We look for a crystal with a bulk modulus of 266.05 GPa, give or take 3.00 GPa, among 9 crystals that contain hafnium. The calculations use PET-OMat-S in UPET and are done for one candidate at a time. We start from known values. The formation energy of each candidate has been calculated before, and the table shows the results.

```
candidate      structure  formation energy (eV/atom)
HfTiNbRuN4          P2/m                       -0.97
HfAlWC             P-6m2                       -0.42
Hf6Ga2W            P-62m                       -0.19
HfNiSn      half-Heusler                       -0.63
HfMoP2              Imm2                       -0.90
ZrHfCo4Si4          C2/m                       -0.78
HfZn3              Fm-3m                       -0.07
CaHfCu10          P6/mmm                       -0.06
HfTi7Si8              Pm                       -0.77
```

We can be guided by a trend seen before in crystals that contain hafnium: those with a higher formation energy mostly have a lower bulk modulus. Our first choice is HfNiSn, which gives 132.35 GPa. We are below the target, so we move to HfTiNbRuN4, with a lower formation energy of -0.97 eV/atom. Its result is 266.97 GPa. That matches the target of 266.05 GPa, and the search is complete.